### LaFe2BiO6 (R32): pressure required for a target maximum atomic spin moment

The pressure is sought at which LaFe2BiO6 (R32) has a maximum atomic spin moment of 2.575 μB, within 0.010 μB, using calculations with PBEsol in VASP. Runs could be performed at 0, 2.5, 5 and 7.5 GPa and at no other settings.

Starting at 0 GPa, the result is 2.659 μB.
The first run, at the extreme end of the available settings, gives a value above the target, so only the settings on one side remain. The next is 2.5 GPa, which gives 2.578 μB.
This lies within the tolerance, and the search ends after two runs.